Which of 10 crystals of space group R-3m that contain oxygen has a volume per atom of 10.80 Å³, within 0.20 Å³? The volume per atom is calculated with PET-OMat-S in UPET, one candidate at a time. For every candidate, the mean atomic mass is known in advance, as the table shows.

```
candidate    mean atomic mass (u)
GaAgO2                         52
KPd2O3                         50
NaCrO2                         27
In4SiGe3O14                    42
AlGaAu2O4                      69
GaAuO2                         75
GaCuO2                         41
LaSb5O12                       52
Li4Fe3CoO8                     24
LiMnO2                         23
```

Previous results for crystals of space group R-3m that contain oxygen point to a simple pattern. Where the mean atomic mass is higher, the volume per atom is mostly larger as well, and the search follows that.

First up is LaSb5O12, which gives 14.65 Å³.

Above target. Next is Li4Fe3CoO8, chosen for its lower mean atomic mass (24 u), and it gives 9.11 Å³.

A straight line through the last two results puts the target at a mean atomic mass of about 33 u. Of the crystals left, NaCrO2 comes nearest, at 27 u, and gives 10.75 Å³.

This crystal meets the target, so the search is done.